The target is a defect formation energy of 3.53 eV, within 0.40 eV, among 12 point defects in crystals that contain nitrogen. The defect formation energy is obtained for one candidate at a time from r2SCAN calculations in VASP. The table below gives, for each candidate, the outward shift of the neighbours from earlier calculations.

```
candidate   crystal structure                                               defect  mean outward shift of neighbours (Å)
YIn3N4                  Pm-3m   N vacancy (next to 4 In and 2 Y), cell of 31 atoms                                  0.03
Sc2AlIn3N6                 Pm           Sc vacancy (site 1 of 2), cell of 23 atoms                                  0.15
Al2GaN3                 P-3m1    Al-on-N antisite (next to 6 Al), cell of 24 atoms                                  0.17
ZrNbCN                 P4/mmm                          N vacancy, cell of 31 atoms                                  0.05
AlIn2PN2                   Cm           Al vacancy (next to 1 N), cell of 35 atoms                                  0.27
GaBN2                    P3m1   N vacancy (next to 3 B and 1 Ga), cell of 35 atoms                                  0.12
ZrHfCN                   P3m1                         Hf vacancy, cell of 35 atoms                                  0.14
AlIn3N4                    Pm    Al-on-In antisite (site 2 of 3), cell of 32 atoms                                 −0.22
Si3Ge3N8                   Pm           Si vacancy (site 3 of 3), cell of 27 atoms                                  0.18
Zr2HfTiN4              P4/mmm                         Zr vacancy, cell of 31 atoms                                  0.03
Ti4CN3                   Cmmm            N vacancy (site 2 of 2), cell of 31 atoms                                  0.07
Ga4InN5                   I-4  N vacancy (next to 3 Ga and 1 In), cell of 29 atoms                                 −0.04
```

The choice is guided by earlier results for point defects in crystals that contain nitrogen, in which those with a larger outward shift of the neighbours mostly also have a higher defect formation energy. The first crystal calculated is the Si vacancy in Si3Ge3N8, with the result 11.40 eV. The result lies above the target. Moving to a smaller outward shift of the neighbours, the next candidate is the N vacancy in YIn3N4, at 0.03 Å, and it gives 1.86 eV. A straight line through the last two results puts the target at an outward shift of the neighbours of about 0.06 Å. Of those left, the N vacancy in ZrNbCN comes nearest (0.05 Å), and it gives 3.29 eV. This identifies the crystal sought, after three runs.